Goal: an effective electron mass of 0.12 mₑ ± 0.01 mₑ among 13 crystals that contain indium. Candidates are calculated one by one (RPBE, SIESTA). All structures had been relaxed with PBEsol first. Known minimum direct gaps of the candidates, from earlier calculations:

| candidate | structure | minimum direct gap (eV) |
|---|---|---|
| GaIn3O6 | R3 | 1.659 |
| AlInO3 | Cc | 2.495 |
| Sc2Ga3In3O12 | R3 | 2.707 |
| MgGaInO4 | R3m | 2.404 |
| ScGaIn2O6 | R3 | 2.741 |
| AlIn2AsP2 | P3m1 | 0.959 |
| Y3Sc2In3O12 | R3 | 3.268 |
| GaInCu2O4 | P-3m1 | 1.095 |
| AlGa2In2N5 | R3m | 0.706 |
| YGa3In2N6 | P3m1 | 0.759 |
| ScGa3In2N6 | P3m1 | 0.873 |
| Sc2InBN4 | Cm | 1.072 |
| Sc2Al3In3O12 | R3 | 3.311 |

Among crystals that contain indium, a larger minimum direct gap has mostly gone with a larger effective electron mass in earlier results, and the choice follows this. For ScGa3In2N6, tried first, the effective electron mass comes out at 0.16 mₑ. The result is too high. AlGa2In2N5, with the smaller minimum direct gap of 0.706 eV, follows and gives 0.11 mₑ. So this crystal is the one sought.